# A hunt through crystals of three elements for a given band gap

We look among 16 crystals of three elements for a band gap of 0.579 eV, within 0.030 eV. The band gap is computed for a single candidate at a time, using WC in PySCF 2.15.1. The structures themselves were not relaxed here. That was done before, with PBE+D3(BJ).

One property is known from the start: the mean atomic mass. The table lists it for every candidate.

| candidate | mean atomic mass (u) |
|---|---|
| MoSeS (Pc) | 68.99 |
| Re4Se3S5 (P3m1) | 95.17 |
| W4Se3S5 (P3m1) | 94.38 |
| MoSeS (R3m) | 68.99 |
| BiSbSe4 (P-6m2) | 107.77 |
| MoSeS (Pm) | 68.99 |
| ReSeS (R3m) | 99.08 |
| PtSnSe4 (P2/m) | 104.95 |
| PtSnS4 (P2/m) | 73.67 |
| WMoTe4 (P-6m2) | 131.70 |
| Hf5Se8S2 (P-3m1) | 105.89 |
| WTeS (P6_3mc) | 114.50 |
| Hf5Se8S2 (P3m1) | 105.89 |
| NbBiSe4 (P-6m2) | 102.96 |
| TaBiSe4 (P-6m2) | 117.64 |
| WMoSe4 (P-6m2) | 99.28 |

Earlier results for crystals of three elements show a pattern. Those with a higher mean atomic mass mostly have a smaller band gap. This guides the choice of the next candidate.

For BiSbSe4, the first candidate, the band gap is 0.000 eV.

Too low. PtSnS4 has a lower mean atomic mass, namely 73.67 u, so it comes next. It gives 0.587 eV.

This is the crystal the search was looking for.